### Screening of crystals of space group P-6m2 for density

Which of 13 crystals of space group P-6m2 has a density of 8.4 g/cm³, within 0.5 g/cm³? To answer this, the density is calculated for one candidate at a time with LDA in VASP.

Known values of the mean atomic mass for all candidates appear in the table below.

| candidate | mean atomic mass (u) |
|---|---|
| Ca3Mg | 36.13 |
| MoTe2 | 117.05 |
| TiBeB | 22.56 |
| SrBr2 | 82.48 |
| Hf2N | 123.66 |
| RbCdCO3F | 39.55 |
| NbRu3 | 99.03 |
| InAu3 | 176.43 |
| OsTc3 | 120.31 |
| LiMg2 | 18.52 |
| LuMnIn | 114.91 |
| WMoSe4 | 99.28 |
| BaAlSi | 64.13 |

Previous results show a trend within crystals of space group P-6m2: a higher mean atomic mass mostly goes with a higher density. The search uses this to choose.

1. First in line is InAu3. Its calculated density is 16.4 g/cm³.
2. This is too high, so a crystal with a lower mean atomic mass comes next: WMoSe4, whose mean atomic mass is 99.28 u. It gives 8.4 g/cm³.

The result matches the target of 8.4 g/cm³ within the tolerance, so this is the crystal that was looked for.